# Search among crystals with the wurtzite structure for a target band gap

Which of 13 crystals with the wurtzite structure has a band gap of 5.07 eV, within 0.20 eV? Candidates were calculated one at a time with PBEsol in the unnamed code.

For each candidate the shortest interatomic distance was known from earlier calculations, as listed in the following table.

```
candidate  shortest distance (Å)
CdS                        2.521
InSb                       2.820
LiBr                       2.514
GaN                        1.946
CdTe                       2.809
BeO                        1.644
AlAs                       2.455
InN                        2.156
MgTe                       2.787
BN                         1.559
BeS                        2.094
CuI                        2.569
CuCl                       2.273
```

Previous results for crystals with the wurtzite structure indicated that the band gap mostly fell as the shortest interatomic distance rose, those with a larger shortest interatomic distance having a smaller band gap. The search followed this. MgTe came first and gave a band gap of 2.39 eV. The result was too low. Next came CuCl, with a smaller shortest interatomic distance of 2.273 Å, which gave 0.60 eV. With CuCl, the result moved away from the target despite its shortest interatomic distance. The rule of thumb did not hold here, and the search went on. Being too low, the result pointed to a smaller shortest interatomic distance. BN (1.559 Å) was calculated next and gave 4.96 eV. This was the crystal that was sought, and the search stopped after three runs.